# The effective electron mass of crystals that contain iodine and the search for a match

Among 9 crystals that contain iodine, we seek one whose effective electron mass is 0.402 mₑ, within 0.006 mₑ. Calculations with LDA in SIESTA check the candidates one at a time. Before these calculations, the structures had been relaxed with PBE+D3(BJ). Past calculations have worked out the band gap for each of these crystals. The table below collects them.

| candidate | band gap (eV) |
|---|---|
| Sb4SeS3I4 (Pm) | 1.3 |
| LiInPI (R3m) | 0.6 |
| LiAlI4 (I4_1md) | 0.9 |
| SbSI (Pnma) | 1.4 |
| BiSeI (Pnma) | 1.3 |
| Sb2SeSI2 (Pmc2_1) | 1.2 |
| ZrHfI2N2 (R3m) | 0.6 |
| SbSeI (Pnma) | 1.2 |
| Sb4Se3SI4 (Pm) | 1.2 |

Earlier results for crystals that contain iodine show a pattern. Those with a larger band gap mostly have a smaller effective electron mass. This guides the choice of the next candidate. We start with SbSeI. The result is 0.236 mₑ. To bring the value up, we need a smaller band gap. LiAlI4 has 0.9 eV and gives 0.388 mₑ. Too low. LiInPI has a smaller band gap, namely 0.6 eV, so it comes next. It gives 0.401 mₑ. That is close enough to 0.402 mₑ. The search among the crystals ends here.